The task was to find the pressure at which the mean nearest-neighbour distance of ZrH (P4_2/mmc) reached 1.9568 Å, within 0.0030 Å. This was determined with LDA calculations in CP2K. Runs were possible only at 0, 3, 6 and 12 GPa.

The first run, at 0 GPa, gave 2.0092 Å. The last result was too high. The next setting, 3 GPa, was chosen on the side indicated by the fact that pressure usually brings the atoms closer together. It gave 1.9947 Å. The last two runs, joined by a straight line, indicated about 10.8 GPa. At 12 GPa, the closest available, the result was 1.9577 Å. That value lay within the tolerance, and the search was closed.